Problem: at which share of Cd replaced by Mg does the band gap of ZnCd3Te4 (Cm) reach 2.4 eV, within 0.1 eV? Calculations with HSE06 in VASP answer this. The structures used here are those relaxed with PBEsol. Admissible settings: 0, 33.3, 66.7 and 100 %. No intermediate values can be computed.

Starting at 33.3 % gives 2.0 eV.

This is too low. One run does not show which way to go, so a second run is made at 66.7 %. It gives 2.4 eV. The tolerance is met, so no further run is needed.